Candidates from films with (001) faces with a required ionisation energy

This search goes through 14 films with (001) faces to find one with an ionisation energy of 4.225 eV within 0.100 eV. The calculations use PBEsol in VASP, one crystal at a time.

Previous calculations have established the mean nearest-neighbour distance of each candidate. These values are collected here.

| candidate | crystal structure | film | mean nearest-neighbour distance (Å) |
|---|---|---|---|
| Ge3Sn2O10(001) | – | 7 Å, Sn at the surface | 1.9081 |
| ScGaN2(001) | Fd-3m | 4.4 Å | 2.1101 |
| Sr2PbSe3(001) | – | 9 Å, Sr at the surface | 3.0405 |
| SiGeO4(001) | P-42_1m | 16.7 Å | 1.7972 |
| BaTeO3(001) | P2_1/m | 6.8 Å | 2.0547 |
| ScInO3(001) | C2/m | 13.1 Å | 2.0774 |
| TaAgS3(001) | Pnma | 6.1 Å | 2.3513 |
| CuP2(001) | P2_1/c | 13.7 Å | 2.2084 |
| ScNbO4(001) | P2/c | 10.1 Å | 1.9177 |
| NaClO4(001) | Cmcm | 10.7 Å | 1.6084 |
| MoPbO4(001) | I4_1/a | 6.0 Å | 1.8916 |
| NaCl(001) | rock salt | 8.4 Å | 2.7731 |
| MgF2(001) | rutile | 4.6 Å | 1.8931 |
| TiO2(001) | Pnma | 18.1 Å | 1.8315 |

For films with (001) faces, previous results indicate that the ionisation energy is mostly lower where the mean nearest-neighbour distance is larger. This trend is used to choose candidates.

We start with Ge3Sn2O10(001), which gives 5.689 eV. To bring the value down, we go to a larger mean nearest-neighbour distance. The candidate TaAgS3(001), at 2.3513 Å, gives 5.649 eV. The result lies above the target. We therefore move to a larger mean nearest-neighbour distance and calculate NaCl(001) (2.7731 Å), which yields 6.705 eV. For NaCl(001) the value moved the wrong way, which shows that the mean nearest-neighbour distance is not the only factor. The search continues from here. To bring the value down, we go to a larger mean nearest-neighbour distance. The candidate Sr2PbSe3(001), at 3.0405 Å, gives 4.180 eV. It matches the target of 4.225 eV within the tolerance, and the search stops after four runs.